Task for Al2GaInO6 (R3): tune the biaxial strain in the (10-10) plane until the volume per atom hits 9.774 Å³, within 0.020 Å³. All runs use PBE in VASP 6.6.1. The only settings we can calculate are -3, -2, -1 and 0 %.

At 0 % the calculation returns 10.127 Å³. The current value is too high. Because stretching a crystal usually gives it more volume, the search continues with -2 % and gets 9.880 Å³. Drawing a straight line through the last two points puts the target near -2.9 %. At -3 %, the nearest option, we obtain 9.763 Å³. That lies close enough to 9.774 Å³, and the search ends after three runs.

Below, every run from this note appears in the order of execution.

```
strain (%)  volume per atom (Å³)
0                         10.127
-2                         9.880
-3                         9.763
```